**Screening films with (100) faces for a target surface energy**

Goal: one of 8 films with (100) faces with a surface energy of 0.48 J/m², within 0.10 J/m². Candidates are calculated singly with PBEsol in VASP 6.6.1.

From earlier calculations I already have the mean nearest-neighbour distance for every candidate:

| candidate | crystal structure | film | mean nearest-neighbour distance (Å) |
|---|---|---|---|
| Cd3TeSeS(100) | Imm2 | 8.7 Å | 2.57 |
| Ag3Sn(100) | Pmmn | 7.2 Å | 2.91 |
| NiCu6(100) | C2/m | 12.4 Å | 2.46 |
| BaPb(100) | Cmcm | 5.3 Å | 3.23 |
| V3B2(100) | P4/mbm | 8.5 Å | 2.02 |
| VNi3(100) | I4/mmm | 8.7 Å | 2.41 |
| In2Te5(100) | I4/m | 12.0 Å | 2.81 |
| CoNi2(100) | C2/m | 12.0 Å | 2.42 |

The choice follows what earlier results show for films with (100) faces, namely that the surface energy tends to fall as the mean nearest-neighbour distance rises.

First I calculate NiCu6(100) and get 1.83 J/m². Above the target. A crystal with a larger mean nearest-neighbour distance comes next, In2Te5(100) with 2.81 Å, giving 0.24 J/m². Since this falls short, the next candidate should have a smaller mean nearest-neighbour distance. I choose Cd3TeSeS(100), at 2.57 Å, and get 0.31 J/m². I did not find a suitable crystal. Based on the results and the guiding rule, the target of 0.48 J/m² calls for a mean nearest-neighbour distance between 2.46 Å and 2.57 Å, and the candidates not yet computed all lie outside that range. Over three runs, the closest result was for Cd3TeSeS(100), with 0.31 J/m².